At what share of Se replaced by S does the density of GeSe2 (Fdd2) reach 4.077 g/cm³, within 0.080 g/cm³? Calculations with PBEsol in the unnamed code answer the question. Runs were possible at a fixed set of values, namely 0, 25, 41.7, 75 and 100 %.

A first run at 100 % returns 2.752 g/cm³. The first run sat at one end of the range of settings, and its result came out too low. That leaves settings on one side only. The next run, at 41.7 %, gives 3.823 g/cm³. Following a straight line through the last two points leads to about 28 %. The nearest setting on offer is 25 %, and it yields 4.087 g/cm³. That counts as a match for 4.077 g/cm³. The search stops after three runs.

The table that follows sums up the runs, from first to last.

| share replaced (%) | density (g/cm³) |
|---|---|
| 100 | 2.752 |
| 41.7 | 3.823 |
| 25 | 4.087 |